Goal: the pressure that brings the mean nearest-neighbour distance of CuAgCl2 (P-4m2) to 2.39 Å, within 0.01 Å. Each run is a calculation with PBE+D4 in CP2K. The calculations can be set up at 0, 1, 2, 3 and 4 GPa, and at no other settings.

The first run, at 1 GPa, gives 2.37 Å. So far the result is too low. It is known that pressure usually brings the atoms closer together. That points to 0 GPa as the next setting, and it gives 2.39 Å. This lies within the tolerance of the target, so the search ends here.